I looked for the pressure at which Li6BrF5 (P2/m) has a band gap of 4.5 eV, allowing 0.1 eV either way, and used HSE06@PBE in GPAW 26.7.0 for every run. All structures come from an earlier relaxation with PBE, and I used them as they were. The settings are limited to 0, 2, 4 and 6 GPa, so any run has to use one of them.

I began with a run at 0 GPa and got 4.2 eV.

Starting from the extreme setting gave a result below the target, so there was only one direction left to go. I moved to 4 GPa, and the result was 4.7 eV.

A linear estimate from the last two runs points to about 2.4 GPa. I used 2 GPa, the closest available setting, and it gave 4.5 eV.

Since this lies within the tolerance, no further runs were needed. The search took three runs in total.

All runs mentioned so far are listed below in the order in which they were run.

| pressure (GPa) | band gap (eV) |
|---|---|
| 0 | 4.2 |
| 4 | 4.7 |
| 2 | 4.5 |